The pressure is sought at which the basal-plane Drude plasma energy of TiAl (P4/mmm) comes to 5.15 eV, to within 0.01 eV. Runs use PBEsol with the unnamed plane-wave code. Calculations are available only at 0, 2, 4, 6 and 8 GPa.

The search begins at 0 GPa with a result of 5.08 eV.

Because the first run, at the end of the range, gave too low a value, all remaining candidates lie on one side. The next is 4 GPa, with a result of 5.21 eV.

A linear estimate through the last two points gives about 2.2 GPa, so the next run is at 2 GPa. It yields 5.15 eV.

With this run the target of 5.15 eV is reached within the tolerance, after three runs in all.